## Searching crystals that contain sulfur for a crystal with a target maximum zone-centre phonon frequency without LO shift

I wanted to find which of 9 crystals that contain sulfur has a maximum zone-centre phonon frequency without LO shift of 389 cm⁻¹, within 3 cm⁻¹, calculating the maximum zone-centre phonon frequency without LO shift for one candidate at a time with Stillinger-Weber in LAMMPS.

For each candidate, the bulk modulus from earlier calculations is as follows.

```
candidate          bulk modulus (GPa)
Cd2HgSe2S (I-4m2)                55.3
Cd4HgS5 (P6_3mc)                 62.5
Cd3SeS2 (I-4m2)                  58.4
ZnCd2HgS4 (P-4m2)                68.9
Hg5Te4S (R3m)                    46.4
Zn5Cd5Se8S2 (Cm)                 63.4
ZnHg3SeS3 (Pm)                   68.6
Cd6Te2SeS3 (P3m1)                51.3
Hg5Se2S3 (Cm)                    61.2
```

Earlier results for crystals that contain sulfur link the two properties: a higher bulk modulus mostly means a higher maximum zone-centre phonon frequency without LO shift. I pick the candidate accordingly. My first calculation was for Hg5Se2S3. It gave 344 cm⁻¹. The result is below the target. Next came ZnCd2HgS4, with a higher bulk modulus of 68.9 GPa, which gave 439 cm⁻¹. The two latest results, joined by a straight line, point to a bulk modulus of roughly 64.8 GPa. I chose Zn5Cd5Se8S2, whose bulk modulus of 63.4 GPa is closest, and got 419 cm⁻¹. The result is above the target. Next came Cd4HgS5, with a lower bulk modulus of 62.5 GPa, which gave 380 cm⁻¹. After four runs, I am ending the search without a match. Based on the results so far and the rule guiding the search, the crystal I am looking for should have a bulk modulus between 62.5 GPa and 63.4 GPa, but none of the untried candidates falls in that range. The closest result was that of Cd4HgS5, with 380 cm⁻¹.